## Volume per atom among crystals that contain nickel

We look for a volume per atom of 11.65 Å³, within 0.10 Å³, among 13 crystals that contain nickel. Each candidate gets its own PET-OMAD-S calculation in UPET.

Already known for all candidates is the mean atomic mass, listed here:

```
candidate           mean atomic mass (u)
Ni3Sn (Cu3Au type)                 73.70
Al4Ni3Rh (Im-3m)                   48.36
Al3Ni2Cu3 (C2/m)                   48.62
ZrGaNi2 (Heusler)                  69.58
Al3Ni5 (Cmmm)                      46.80
AlNi (P4/mmm)                      42.84
La2ZnNiO6 (R-3)                    49.79
TaNb3Ni8 (P3m1)                    77.43
HfNiRuSi2 (I-4m2)                  78.88
Al3Ni (P-6m2)                      34.91
Ni2SiGe (Pmn2_1)                   54.53
BaNiSe3 (P6_3/mmc)                 86.59
LaNi2Si3 (P6/mmm)                  56.76
```

The choice is guided by earlier results. For crystals that contain nickel, a higher mean atomic mass mostly means a larger volume per atom.

The first candidate is LaNi2Si3. Its volume per atom comes out at 14.63 Å³.

This is too high. The next candidate should have a lower mean atomic mass. AlNi, at 42.84 u, gives 11.73 Å³.

Its result meets the target of 11.65 Å³. This crystal is the answer.